**Finding the biaxial strain in the (001) plane that gives Ta2O5 (Pmm2) a target strain normal to the plane**

We want to find the biaxial strain in the (001) plane at which Ta2O5 (Pmm2) has a strain normal to the plane of -0.436 %, to within 0.100 %, using LDA in VASP. The calculations can only be carried out at -1.6, -0.8, +0.8 and +1.6 %, so the answer has to come from among these settings.

At -1.6 %, the first calculation yields 1.086 %. Our current value is too high. Physics points the way here: a crystal that is stretched in a plane usually gets thinner across it. Following that, we moved to -0.8 % and obtained 0.507 %.

A linear estimate based on the last two runs suggests about +0.50 %, so the next run is at +0.8 %, which comes out at -0.503 %. This lies within the tolerance of the target, so the search ends here, after three runs.